At which biaxial strain in the (0001) plane does Al2SbAs (R3m) reach a minimum direct gap of 0.401 eV, within 0.007 eV? We determine this by PBE+D3 calculations with Quantum ESPRESSO. The crystal structures had been relaxed with PBE before these calculations. No settings other than -1.6, -0.8, 0, +0.8 and +1.6 % can be used for a run.

The first run, at −1.6 %, gives 0.430 eV. The first run used a setting at one end of the available range, and its result came out too high. Only settings on one side are left to try, so the next run uses −0.8 %. It gives 0.400 eV. At −0.8 %, with 0.400 eV, the target of 0.401 eV is met after two runs. By interpolation between the runs, the setting for exactly 0.401 eV is about −0.827 %.